What share of Ge replaced by Sn gives Si7Ge3C2 (Cm) a transverse speed of sound of 2.4 km/s, within 0.1 km/s? PET-OMat-S calculations in UPET 0.3.1 provide the answer. Calculations are available only at 0, 33.3, 66.7 and 100 %.

The search starts at 0 %, which gives 4.3 km/s.

At the first setting, which lies at one end of those available, the value is too high. It follows that the next candidate is 66.7 %. This run gives 3.4 km/s.

Continuing in the same direction, a run at 100 % gives 2.4 km/s.

The result is within the tolerance, and no further run is needed.